This search covers 12 crystals of space group P-6m2 that contain oxygen. The target band gap is 4.9 eV, with a tolerance of 0.2 eV. One candidate at a time is calculated with PBEsol, using the unnamed plane-wave code.

The table below gives the formation energy for each candidate. These values come from earlier calculations.

\begin{tabular}{lr}
\hline
candidate & formation energy (eV/atom) \\
\hline
RbSrCO3F & -2.49 \\
AlGaIn2O6 & -2.06 \\
In2AgAuO4 & -1.04 \\
Ga2AgAuO4 & -1.26 \\
HfSiO4 & -3.04 \\
ScGaIn2O6 & -2.17 \\
La2ScAlO6 & -3.32 \\
Tl2AgAuO4 & -0.45 \\
MgCuO2 & -1.60 \\
ScAlGa2O6 & -2.46 \\
HfIn2CdO6 & -1.82 \\
Al2GaInO6 & -2.07 \\
\hline
\end{tabular}

Earlier results for crystals of space group P-6m2 that contain oxygen help here. In them, formation energy and band gap mostly move in opposite directions. The choice of candidate follows from this.

1. The first crystal tried is MgCuO2. The result is 0.0 eV.
2. The value lies below the target. So the next candidate should have a lower formation energy. We take HfSiO4, whose formation energy is −3.04 eV/atom. The result is 4.9 eV.

The result lies within the tolerance. So this is the crystal sought.